Finding the biaxial strain in the (001) plane that gives ZnS (zinc blende) a chosen density

We look for the biaxial strain in the (001) plane that brings the density of ZnS (zinc blende) to 4.29 g/cm³ within 0.01 g/cm³, using PBEsol in VASP. The set of possible settings consists of -3.6, -2.4, -1.2 and 0 % and nothing in between.

At -1.2 %, the first calculation yields 4.25 g/cm³. We know that stretching a crystal usually lowers its density. With the current value too low, this points to -3.6 %, which yields 4.34 g/cm³. A linear estimate puts the target at about -2.3 %. The closest available setting is -2.4 %, which yields 4.29 g/cm³. The run at -2.4 % gives 4.29 g/cm³ and meets the target.